Goal: find the pressure at which the volume per atom of AlNi (CsCl type) equals 11.984 Å³ to within 0.050 Å³. Method: PBE calculations in SIESTA 5.4.2. Only the following settings can be used in a run: 0, 4, 8 and 12 GPa.

We start at 0 GPa. The result is 12.073 Å³. The next run uses 8 GPa and gives 11.581 Å³. This choice follows from two facts: the value so far is too high, and pressure lowers the volume per atom.

The results at 0 GPa and 8 GPa enclose the target. A run at 4 GPa, between them, gives 11.829 Å³. Here the search stops without success. The closest result is 12.073 Å³, from 0 GPa. It is one of two neighbouring settings, 0 GPa and 4 GPa, whose results lie on either side of the target of 11.984 Å³. Neither is within the tolerance. A straight line between these two results meets the target at about 1.5 GPa.